We look for a crystal with a band gap of 3.791 eV, within 0.200 eV, among 13 crystals that contain nitrogen, calculating one candidate after another with TASK in GPAW 26.7.0. Before any of these values were calculated, the structures were relaxed using PBEsol. For every candidate, the mean atomic mass is known in advance:

| candidate | mean atomic mass (u) |
|---|---|
| InN (wurtzite) | 64.41 |
| Al5GaN6 (P3m1) | 24.06 |
| AlBN2 (Pmc2_1) | 16.45 |
| Ca3SbN (Pm-3m) | 51.20 |
| InAlN2 (P3m1) | 42.45 |
| Al2InN3 (Cc) | 35.13 |
| Si3N4 (P6_3/m) | 20.04 |
| ZnGeN2 (R3m) | 41.51 |
| AlGa2N3 (I-4m2) | 34.74 |
| YAl7N8 (P3m1) | 24.36 |
| Al7InN8 (P3m1) | 25.98 |
| Mg3H3N (Pm-3m) | 12.85 |
| MgSiSbN (P3m1) | 47.04 |

Previous results for crystals that contain nitrogen suggest a useful rule: where the mean atomic mass is higher, the band gap is mostly smaller. The search makes use of this.

We start with Mg3H3N, which gives 4.687 eV.

The last result is too high. Going to a higher mean atomic mass means Si3N4, with 20.04 u, and its result is 5.997 eV.

The result for Si3N4 moved away from the target, against the rule of thumb, so the mean atomic mass is not all that counts. The search goes on. To bring the value down, the next choice has a higher mean atomic mass: AlGa2N3, at 34.74 u, giving 3.703 eV.

That settles it: this is the crystal that meets the target of 3.791 eV.